# The transverse speed of sound across crystals that contain zinc and the search for a target value

Among 16 crystals that contain zinc, which one reaches a transverse speed of sound of 1.50 km/s, within 0.05 km/s? We calculate the transverse speed of sound with PET-OMAD-S in UPET, candidate by candidate. The mean nearest-neighbour distance of every candidate is known from earlier calculations. Here they are.

| candidate | mean nearest-neighbour distance (Å) |
|---|---|
| ZnAl2Se4 (I-4) | 2.4130 |
| BaZn (R-3m) | 3.4607 |
| MgZn3O4 (Cm) | 1.9688 |
| ZnPbTe2 (R-3m) | 2.9476 |
| Zn2AlAgSe4 (I-42m) | 2.4363 |
| RbZn4As3 (P4/mmm) | 2.6429 |
| Zn2CdHg3Se3S3 (P31m) | 2.4405 |
| Zn3BeCd3Se7 (R3m) | 2.4365 |
| ZnO (wurtzite) | 1.9703 |
| Mg2ZnGe3S6 (P2/m) | 2.6043 |
| Zn3CdS4 (P-43m) | 2.3534 |
| Mg2ZnCd2Te5 (R3m) | 2.7442 |
| Zn5Te3Se2 (R3m) | 2.5154 |
| Mg2Zn4Te3S3 (Cm) | 2.4361 |
| Zn3CdS4 (Cm) | 2.3440 |
| MgZnCd8Se10 (Pm) | 2.5871 |

Earlier results on crystals that contain zinc help here. Where the mean nearest-neighbour distance is larger, the transverse speed of sound is mostly lower. The next candidate is chosen on this basis.

Starting with Zn5Te3Se2, we obtain 2.08 km/s.

Too high. The next choice is ZnPbTe2, whose mean nearest-neighbour distance is larger, at 2.9476 Å. Its result is 1.50 km/s.

This is the crystal we wanted. No further candidates are needed.